Tuning the minimum direct gap of MgO (rock salt) by thickness of a film with (110) faces

This search looks for the thickness of a film with (110) faces that gives MgO (rock salt) a minimum direct gap of 2.13 eV, within 0.01 eV. All runs use PBEsol in VASP. The available settings are 6, 8.9, 11.9 and 14.9 Å. No others can be run.

The search starts at 6 Å, which gives 1.98 eV.
Run one was at an extreme setting. The value was below the target. Only one direction is left to search. 8.9 Å was tried next. Result: 2.07 eV.
The change was in the right direction. A further step to 14.9 Å gives 2.17 eV.
8.9 Å and 14.9 Å bracket the target. So 11.9 Å is tried next. Result: 2.13 eV.
This is within the tolerance. The search ends here.

Here are the runs, in the order in which they were done.

| thickness (Å) | minimum direct gap (eV) |
|---|---|
| 6 | 1.98 |
| 8.9 | 2.07 |
| 14.9 | 2.17 |
| 11.9 | 2.13 |